Strain normal to the plane of TiNbN2 (P4/mmm) as a function of biaxial strain in the (001) plane

Calculations with PBE in VASP are used to find a suitable biaxial strain in the (001) plane for TiNbN2 (P4/mmm). The target is a strain normal to the plane of -0.57 %. The tolerance is 0.07 %. The available settings are limited to -1.5, -0.75, +0.75 and +1.5 %.

Run one uses +0.75 %. It yields -0.31 %. The value so far is too high. Since a crystal that is stretched in a plane usually gets thinner across it, the next setting is taken from the side this points to. That setting is +1.5 %. It gives -0.55 %. The target of -0.57 % is reached within the tolerance. The search stops after two runs.